Screening crystals with the zinc-blende structure for a given Fermi velocity

I search 12 crystals with the zinc-blende structure for a Fermi velocity of 4.87 ×10⁵ m/s ± 0.20 ×10⁵ m/s, calculating one candidate after another with r2SCAN in GPAW 26.7.0. The geometries come from an earlier relaxation with PBEsol.

The mean atomic mass is already known for each candidate, as listed below.

```json
[
  {"candidate": "NiSb", "mean atomic mass (u)": 90.2},
  {"candidate": "PtSi", "mean atomic mass (u)": 111.6},
  {"candidate": "NbN", "mean atomic mass (u)": 53.5},
  {"candidate": "ZrAs", "mean atomic mass (u)": 83.1},
  {"candidate": "NiO", "mean atomic mass (u)": 37.3},
  {"candidate": "WP", "mean atomic mass (u)": 107.4},
  {"candidate": "SnP", "mean atomic mass (u)": 74.8},
  {"candidate": "MoC", "mean atomic mass (u)": 54.0},
  {"candidate": "FeN", "mean atomic mass (u)": 34.9},
  {"candidate": "TaC", "mean atomic mass (u)": 96.5},
  {"candidate": "NbC", "mean atomic mass (u)": 52.5},
  {"candidate": "NaS", "mean atomic mass (u)": 27.5}
]
```

For crystals with the zinc-blende structure, earlier results show mean atomic mass and Fermi velocity mostly rising together: a higher mean atomic mass usually means a higher Fermi velocity. I pick candidates accordingly.

First, TaC: 7.64 ×10⁵ m/s. Above the target, so the next candidate should have a lower mean atomic mass. MoC, at 54.0 u, gives 3.97 ×10⁵ m/s. The result is below the target. Next is SnP, whose mean atomic mass is higher at 74.8 u. It gives 4.82 ×10⁵ m/s. This is the crystal I was looking for, so the search ends here.